### Selecting from crystals of space group P3m1 a crystal with a chosen Debye temperature

Here the search runs over 9 crystals of space group P3m1. The aim is a Debye temperature of 134.7 K, within 20.0 K, and each candidate is calculated separately with PET-OMAD-S in UPET 0.3.1. For every candidate the mean atomic mass is already known, and the table below lists it.

```
candidate   mean atomic mass (u)
HfMoAsC                    90.34
LuInN2                     79.45
GaIn2P3                    65.38
ZrNb2Mo3N6                 54.08
Zr2HfTaN4                  74.74
InCuAu2                   143.08
CuAgPdBi                  121.70
Ag2ICl                     94.52
Hf2TaC2N                   95.99
```

Earlier results for crystals of space group P3m1 show that those with a higher mean atomic mass mostly have a lower Debye temperature. This guides the choice of the next candidate. We begin with GaIn2P3 and obtain 312.9 K. This is too high, so the next candidate should have a higher mean atomic mass: HfMoAsC, with a mean atomic mass of 90.34 u. It gives 423.9 K. Contrary to the rule of thumb, HfMoAsC lies further from the target. Evidently the mean atomic mass is not the whole story, and we continue. Since the value is too high, the next candidate is CuAgPdBi, with a higher mean atomic mass of 121.70 u. Its result is 146.9 K. Its result lies within the tolerance of the target, so this is the crystal sought, found after three runs.